For Au5Sn (R32) I look for the share of Au replaced by Cu that brings the formation energy to -0.025 eV/atom within 0.003 eV/atom. The runs are LDA calculations done in the unnamed plane-wave code. Only the settings 0, 40, 60, 80 and 100 % are open to calculation.

A first calculation at 40 % yields -0.031 eV/atom.

The value is below the target. A single run does not tell me the direction, so I try 80 % next and get -0.007 eV/atom.

I choose 60 % next, a setting between 40 % and 80 %, whose results enclose the target. It yields -0.017 eV/atom.

I end the search without a match. Between 40 % and 60 %, two neighbouring settings, the result passes -0.025 eV/atom, yet both fall outside the tolerance. Of the two, 40 % comes closest with -0.031 eV/atom. Interpolating linearly, I place the target at about 49 %.